The question was which of 14 crystals that contain cadmium had a minimum direct gap of 0.817 eV, within 0.100 eV. We calculated the minimum direct gap one candidate at a time, with r2SCAN in VASP. We did not relax the structures here. That had been done earlier with LDA. The mean atomic mass was already known for every candidate. It is listed below.

| candidate | structure | mean atomic mass (u) |
|---|---|---|
| Cd2SeS | Pmn2_1 | 83.96 |
| Cs2CdSe2O6 | R-3m | 57.47 |
| Cd6TeSe2S3 | Cm | 88.02 |
| Mg6ZnCdSe8 | Cmmm | 59.71 |
| ZnCd2SeS2 | Cm | 72.22 |
| CdSb | Pbca | 117.09 |
| MgZn2CdO4 | Pmm2 | 41.43 |
| V2CdHgO7 | C2 | 47.90 |
| In2Cd3GeO8 | Cm | 54.82 |
| Mg6ZnCdO8 | Cmmm | 28.23 |
| Mg6ZnCdS8 | Cmmm | 36.26 |
| Na2CdSe2O6 | R-3m | 37.48 |
| Mg2CdO3 | P-3m1 | 34.84 |
| In2CdTe4 | I-4 | 121.78 |

For crystals that contain cadmium, earlier data linked mean atomic mass and minimum direct gap. A higher mean atomic mass mostly came with a smaller minimum direct gap. That guided which candidate we tried. First came Cd2SeS. Its minimum direct gap was 1.393 eV. Too high. The next candidate needed a higher mean atomic mass. Cd6TeSe2S3 had 88.02 u and gave 0.904 eV. This was the one. It met the target of 0.817 eV, and the search ended after two runs.